**Searching crystals of the Cu3Au type for a given transverse speed of sound**

Problem: from 12 crystals of the Cu3Au type, find a crystal with a transverse speed of sound of 1.8 km/s (tolerance 0.1 km/s). The transverse speed of sound is computed with PBE in VASP for one candidate at a time. The volume per atom of each candidate is known from earlier calculations and is listed below.

```
candidate  volume per atom (Å³)
NbIr3                     15.07
Ir3Si                     14.05
PtRu3                     14.19
Co3Pd                     12.11
Co3Au                     12.69
Zn3Au                     15.53
NbCo3                     11.95
NiAg3                     16.04
InAg3                     19.00
Ni3Ir                     11.81
CoAu3                     16.64
Cu3Pd                     12.88
```

For crystals of the Cu3Au type, earlier results suggest that a larger volume per atom usually comes with a lower transverse speed of sound, so the choice follows that trend.

The search begins with InAg3, and the result is 1.5 km/s.

The result is below the target. The next candidate should have a smaller volume per atom, and CoAu3 (volume per atom 16.64 Å³) gives 1.0 km/s.

The result for CoAu3 moved away from the target, contrary to the rule of thumb. The volume per atom is therefore not all that determines the result. The search continues. Since the value falls short of the target, we turn to a crystal with a smaller volume per atom, NbIr3 (15.07 Å³). Its result is 3.3 km/s.

A straight line through the last two results puts the target at a volume per atom of about 16.09 Å³. Of the remaining candidates, NiAg3 comes nearest (16.04 Å³) and gives 1.7 km/s.

Its result lies within the tolerance, so this is the crystal that was looked for.